Which of the gallium-doped crystals has the wanted substitution energy

This search runs through 11 gallium-doped crystals, one calculation at a time, until one has a substitution energy of 3.2 eV, within 0.1 eV. All calculations use MACE-MPA-0 in MACE 0.3.16.

Here is the change in volume per atom for each candidate, as found in earlier calculations.

| candidate | crystal structure | defect | change in volume (%) |
|---|---|---|---|
| InNi3Sn2 | P6/mmm | Ga-doped, cell of 36 atoms | −0.801 |
| HfGeO4 | Cmmm | Ga-doped, −0.8% biaxial strain in the (010) plane, cell of 24 atoms | 0.718 |
| Al2Ru | P4/mmm | Ga-doped, cell of 24 atoms | 0.149 |
| Al3Ru2 | I4/mmm | Ga-doped, cell of 25 atoms | 0.090 |
| ThTc2Si2 | I4/mmm | Ga-doped, +1.6% biaxial strain in the (001) plane, cell of 25 atoms | 0.970 |
| MgZn6Te7 | R3m | Ga-doped, cell of 42 atoms | −0.043 |
| In2Si2O7 | Fd-3m | Ga-doped, cell of 44 atoms | 2.237 |
| Co3RhSi4 | R3 | Ga-doped, cell of 32 atoms | 0.734 |
| ZnAl2O4 | spinel | Ga-doped, cell of 28 atoms | −1.279 |
| Ti2SnC | P6_3/mmc | Ga-doped, cell of 32 atoms | −1.107 |
| Si5Ge6Sn | Pm | Ga-doped, cell of 24 atoms | 0.766 |

The choice of candidates is guided by what earlier results show for gallium-doped crystals: a larger change in volume per atom usually comes with a higher substitution energy.

The first candidate is Ga-doped ThTc2Si2, whose substitution energy comes out at 1.1 eV. To bring the value up toward the target, we take Ga-doped In2Si2O7, with a larger change in volume per atom of 2.237 %. Its result is 3.2 eV. This result is within the tolerance, and so this crystal is the answer to the search.